# CdAg3 (P6_3/mmc): adjusting strain along [11-20] under uniaxial stress to reach a prescribed density

At what strain along [11-20] under uniaxial stress does CdAg3 (P6_3/mmc) attain a density of 10.45 g/cm³, to within 0.01 g/cm³? Calculations with PBEsol in VASP are used to answer this. Within this study, a crystal can be evaluated at -1, 0, +1 and +2 % only.

The initial setting is -1 %. This gives 10.48 g/cm³. The result up to this point is too high. Given that stretching a crystal usually lowers its density, the setting 0 % is examined next. It gives 10.45 g/cm³. This is within the tolerance around the target, and no further runs are needed. The search required two runs in total.